Finding the share of Cd replaced by Mg that gives ZnCd2HgTe4 (I-4) the wanted volume per atom

For ZnCd2HgTe4 (I-4), the task is to tune the share of Cd replaced by Mg until the volume per atom is 34.125 Å³ to within 0.040 Å³. The calculations were done with PBE in VASP. Only 0, 25, 50, 75 and 100 % are available as settings for the runs, so intermediate values can't be checked directly.

The first setting tried is 0 %, which gives 34.565 Å³.
That first value was too high, and because it came from the setting at the edge of the range, there's just one direction left to try. 25 % came next and gave 34.346 Å³.
The linear estimate from the last two runs is about 50 %. I used the nearest available setting, 50 %, and got 34.151 Å³.
That sits within the tolerance of the target, so no further runs are needed. Total: three runs.